One of 8 crystals with the fluorite structure is to be found whose lattice parameter a is 5.364 Å, to within 0.050 Å. PBE calculations in the unnamed plane-wave code treat one candidate at a time.

Each candidate's mean atomic mass, known in advance, is given below.

```
candidate	mean atomic mass (u)
CoSi2	38
ZrSe2	83
CeO2	57
ZrS2	52
SrCl2	53
TeO2	53
MoS2	53
ZrO2	41
```

Since earlier results for crystals with the fluorite structure mostly pair a higher mean atomic mass with a larger lattice parameter a, the search is guided by the mean atomic mass. First candidate: CeO2, with 5.464 Å. Since the value is too high, the next candidate has a lower mean atomic mass: SrCl2, with 53 u. Result: 7.041 Å. Here the rule of thumb fails: SrCl2 moved the result away from the target. Mean atomic mass is not the whole story. The search goes on. To lower the result, the next crystal has a lower mean atomic mass: CoSi2, 38 u, giving 5.360 Å. This crystal meets the target 5.364 Å, and the search ends.